### Matching a required minimum direct gap within films with (110) faces that contain nitrogen

To find a minimum direct gap of 1.28 eV within 0.08 eV among 14 films with (110) faces that contain nitrogen, the candidates are calculated one by one with PBEsol in VASP.

The following table reports the mean nearest-neighbour distance of each candidate from earlier calculations.

```
candidate	crystal structure	film	mean nearest-neighbour distance (Å)
AlN(110)	rock salt	10.0 Å	1.965
ScAlN2(110)	P4/mmm	6.4 Å	2.063
BN(110)	–	8 Å, B at the surface	1.510
Sc2GaN3(110)	I4/mmm	8.8 Å	2.127
Si4AsN3O2(110)	–	9 Å, As at the surface	1.729
ScN(110)	rock salt	9.5 Å	2.110
YN(110)	rock salt	3.4 Å	2.145
CuSi2N3(110)	Cmc2_1	9.5 Å	1.735
Y2Sc3N5(110)	I4/mmm	4.7 Å	2.165
Mg2BeSi3N6(110)	–	10 Å, Be at the surface	1.764
Sc3Ga2N5(110)	I4/mmm	8.8 Å	2.124
MgSiN2(110)	–	10 Å, Mg at the surface	1.799
Mg3BN3(110)	P4/mmm	10.9 Å	1.750
GaN(110)	zinc blende	7.9 Å	1.900
```

Within films with (110) faces that contain nitrogen, earlier results link a larger mean nearest-neighbour distance to a smaller value of minimum direct gap in most cases. The candidates are chosen accordingly. The first candidate is YN(110), with a minimum direct gap of 0.85 eV. Too low a value calls for a smaller mean nearest-neighbour distance, so ScAlN2(110) (2.063 Å) follows. It gives 1.28 eV. The crystal therefore meets the requirement, and no further candidate is examined.